The task is to find, among 8 crystals that contain mercury, a crystal whose maximum zone-centre phonon frequency without LO shift is 85.99 cm⁻¹ to within 20.00 cm⁻¹. Each candidate is calculated in turn with r2SCAN+rVV10, using the unnamed code.

The table below lists the mean nearest-neighbour distance of every candidate, taken from earlier calculations.

```
candidate          mean nearest-neighbour distance (Å)
ZnHg2SeS2 (P3m1)                                2.4692
HgPb3O4 (P4/mmm)                                2.3689
Hg2TeSe (R3m)                                   2.7009
Be3HgO4 (I-42m)                                 1.7468
HgSO4 (F-43m)                                   1.5868
Ba4CdHgSn2 (R-3m)                               3.6210
HgGeS (P3m1)                                    2.7473
HgPbI4 (R-3m)                                   3.1314
```

We can guide the search with a trend seen in earlier results for crystals that contain mercury: where the mean nearest-neighbour distance is larger, the maximum zone-centre phonon frequency without LO shift is mostly lower.

Our first choice is Hg2TeSe. Its maximum zone-centre phonon frequency without LO shift is 163.72 cm⁻¹. The result lies above the target. Following the rule of thumb, we pick a crystal whose mean nearest-neighbour distance is larger, namely HgGeS (2.7473 Å), and obtain 378.42 cm⁻¹. Against our expectation, the result for HgGeS moved away from the target, a reminder that the mean nearest-neighbour distance is only a rough guide. The search continues. Since we are above the target, the next candidate should have a larger mean nearest-neighbour distance. We choose HgPbI4, whose mean nearest-neighbour distance is 3.1314 Å, and get 131.30 cm⁻¹. Too high. A crystal with a larger mean nearest-neighbour distance should bring us closer, so we try Ba4CdHgSn2 with 3.6210 Å, which gives 98.27 cm⁻¹. The search among the crystals is complete, since this one meets the target of 85.99 cm⁻¹.